Which of these 9 crystals that contain vanadium has a Young's modulus of 348.17 GPa, within 10.00 GPa? I calculated the Young's modulus one candidate at a time with PBEsol in the unnamed code.

Here is the volume per atom for each candidate, taken from earlier calculations.

```
candidate  structure  volume per atom (Å³)
TiVC2         P4/mmm                   9.3
VRh8          I4/mmm                  13.4
Ti3VCN3         P4mm                   9.2
TaV2CN2         P3m1                   9.4
V2Ru3Ge2         R3m                  14.3
TaVC2          P-3m1                  10.4
Sr2VReO6       Fm-3m                  11.6
Ta2VC3          Immm                  10.3
TaVMoP3          P-6                  14.2
```

Among crystals that contain vanadium, a larger volume per atom has mostly gone with a lower Young's modulus in earlier results, so the search uses that as a guide.

The first run is for TiVC2: 524.04 GPa. The result is above the target, so the next candidate should have a larger volume per atom. Sr2VReO6 has 11.6 Å³ and comes out at 254.47 GPa. The last two results, joined by a straight line, point to a volume per atom of about 10.8 Å³. Among the candidates left, TaVC2 is nearest, with 10.4 Å³, and gives 453.63 GPa. Nothing found after three runs. The goal was 348.17 GPa, and the results point to a volume per atom somewhere between 10.4 Å³ and 11.6 Å³. No candidate left to try sits in that range. The nearest value came from Sr2VReO6, with 254.47 GPa.